Search among 9 germanium interstitials in crystals that contain tin for a defect formation energy of 2.52 eV, tolerance 0.02 eV. Each candidate run separately with MACE-MPA-0 in MACE. Each candidate already has a calculated maximum shift of a host atom. The values are below.

| candidate | crystal structure | defect | max. shift of a host atom (Å) |
|---|---|---|---|
| Si10GeSn | Cm | Ge interstitial, cell of 37 atoms | 0.142 |
| SiGe2Sn | R3m | Ge interstitial, cell of 29 atoms | 1.355 |
| Ge3Sn3N8 | R3 | Ge interstitial, cell of 29 atoms | 1.157 |
| Si6Ge5Sn | P3m1 | Ge interstitial, cell of 37 atoms | 2.230 |
| GeSnAsP | Cm | Ge interstitial, cell of 37 atoms | 1.190 |
| Si5Ge6Sn | Pm | Ge interstitial, cell of 25 atoms | 0.218 |
| SiGe6Sn | P3m1 | Ge interstitial, cell of 33 atoms | 1.601 |
| Si4Ge3Sn | P3m1 | Ge interstitial, cell of 33 atoms | 1.619 |
| Si3GeSn2 | P3m1 | Ge interstitial, cell of 25 atoms | 1.628 |

We pick using a trend seen before in germanium interstitials in crystals that contain tin. Those with a larger maximum shift of a host atom mostly have a lower defect formation energy. The trend is not assumed beyond germanium interstitials in crystals that contain tin.

First candidate: the Ge interstitial in GeSnAsP. Defect formation energy: 1.38 eV. Under target, so smaller maximum shift of a host atom next. Candidate the Ge interstitial in Si10GeSn, maximum shift of a host atom 0.142 Å. Result: 2.82 eV. From the last two results, a straight line points to a maximum shift of a host atom of about 0.360 Å. Ran the Ge interstitial in Si5Ge6Sn (0.218 Å): 2.53 eV. This is the crystal we were looking for. The search ends.